### SrAlSiH (P3m1): finding the right biaxial strain in the (0001) plane for a target band gap

We want the band gap of SrAlSiH (P3m1) at 0.799 eV, within 0.005 eV, and need the biaxial strain in the (0001) plane that gets us there. Method: PBE, program: CP2K 2026.2. The available settings are limited to -2.25, -1.5, -0.75 and 0 %, and the answer must be sought among these.

We started at 0 % and got 0.724 eV. Since the first run already used an extreme setting and its value was too low, the search can only move one way. -0.75 % is next and gives 0.759 eV. Drawing a straight line through the last two points puts the target near -1.61 %. So next is -1.5 %: 0.796 eV. Close enough to 0.799 eV, so we're done.